# Selecting from crystals of space group R3m by shear modulus

Exercise: which of 9 crystals of space group R3m has a shear modulus of 165 GPa, within 4 GPa? The shear modulus is calculated one candidate at a time with PET-OMat-S in UPET 0.3.1.

For each candidate, the volume per atom from earlier calculations is:

\begin{tabular}{lr}
\hline
candidate & volume per atom (Å³) \\
\hline
TiNbPC & 13.37 \\
Hf6TaC4N3 & 12.03 \\
V2NiRuSi2 & 14.61 \\
HfAlSiC & 14.49 \\
Ge2Sn3C9 & 12.14 \\
MgIn3Pt2 & 22.17 \\
LiFe3Co3Si4 & 11.56 \\
Mg2Zn3SeS4 & 22.03 \\
Al2In3Bi2As3 & 31.05 \\
\hline
\end{tabular}

For crystals of space group R3m, earlier results indicate that the shear modulus is mostly lower where the volume per atom is larger. The choice of candidates follows this trend.

A first calculation, for V2NiRuSi2, yields a shear modulus of 61 GPa. The result is below target, so a smaller volume per atom is called for. Hf6TaC4N3 has 12.03 Å³ and comes out at 163 GPa. Hf6TaC4N3 meets the target with 163 GPa. The search took two runs.